In this part we want to find the pressure at which the lattice parameter a of Mg2ZnC3N6 (C2/m) reaches 5.3123 Å, within 0.0200 Å. To answer this we ran calculations with r2SCAN in the unnamed code. The calculations could be done at 0, 4, 8 and 16 GPa only.

We started at 4 GPa and got 5.5432 Å.

Since pressure usually shortens the lattice parameters and our value was too high, it made sense to try 16 GPa next. That run gave 5.3103 Å. That lies within the tolerance of the target, so no more runs are needed.